My aim was to find the share of Sc replaced by Y for which the lattice parameter a of CuScO2 (R-3m) comes to 5.5933 Å with an accuracy of 0.0300 Å. I did this with HSE06 in the unnamed code. Runs were possible only at 0, 33.3, 66.7 and 100 %, so I had to choose from these values.

The first calculation was at 33.3 %, and the result was 5.7545 Å. The first result was too high. To see which direction would bring it down, I also calculated at 66.7 % and got 5.9306 Å. Using the last two runs for a linear estimate, I expected the target at roughly 3 %. At 0 %, the closest setting I had, the result was 5.5819 Å. The result is within the tolerance, which ended the search after three runs.